Finding the biaxial strain in the (001) plane that gives Na2Ti2Sb2O (I4/mmm) a chosen maximum atomic spin moment

This example asks at which biaxial strain in the (001) plane the maximum atomic spin moment of Na2Ti2Sb2O (I4/mmm) equals 0.114 μB, to within 0.008 μB. We answer it by calculations in Quantum ESPRESSO 7.5 with PBE. Calculations are available only at the following settings: -2.4, -1.2, 0, +1.2 and +2.4 %.

The search begins at 0 %, where the result is 0.135 μB. Too high, then. One result alone does not show the direction, so the next run is at +2.4 %. The result is 0.248 μB.

That moved away from the target. We therefore turn to the other side and run at -2.4 %, which gives 0.079 μB. If we draw a straight line through the last two results, it meets the target near -1.4 %. We run at -1.2 %, the closest setting available, and obtain 0.115 μB. That is close enough to 0.114 μB, and the search stops after four runs.